Finding a crystal with a given bulk modulus among crystals that contain magnesium

Among 12 crystals that contain magnesium, we looked for one with a bulk modulus of 135.58 GPa, allowing 5.00 GPa, and evaluated the candidates one by one with SevenNet-0 in SevenNet 0.13.0. For each candidate the formation energy is already known from earlier calculations:

| candidate | structure | formation energy (eV/atom) |
|---|---|---|
| Mg2SiGeO6 | Cm | -2.4789 |
| MgAl4CuO8 | F-43m | -2.6686 |
| Rb3NaMg4F12 | Im-3m | -3.2111 |
| Mg3Bi2 | P-3m1 | -0.1814 |
| Mg3In2GeO8 | Cm | -2.1118 |
| Mg6CdO7 | I4/mmm | -2.4315 |
| Mg4TeSeS2 | R3m | -1.2111 |
| Mg3As2 | P-3m1 | -0.5845 |
| MgZrCdGeO6 | R3 | -2.2433 |
| Mg3ZnS4 | Pm-3m | -1.1851 |
| MgZnO2 | P3m1 | -2.0725 |
| MgZnSiGeO6 | R3 | -2.1544 |

Since crystals that contain magnesium with a higher formation energy have mostly shown a lower bulk modulus in earlier results, the candidates are chosen with this in mind.

A first calculation for Mg3As2 yields a bulk modulus of 52.21 GPa. As this falls short of the target, we moved to MgZnO2, a crystal with a lower formation energy (-2.0725 eV/atom), which gives 123.74 GPa. A linear estimate from the last two results points to a formation energy of about -2.3188 eV/atom. Among those left, MgZrCdGeO6 (-2.2433 eV/atom) is closest, with a result of 164.67 GPa. Too high, so a higher formation energy was needed next. Mg3In2GeO8, with a formation energy of -2.1118 eV/atom, yields 132.60 GPa. This lies within the tolerance around the target of 135.58 GPa, so this crystal is the one sought, found after four runs.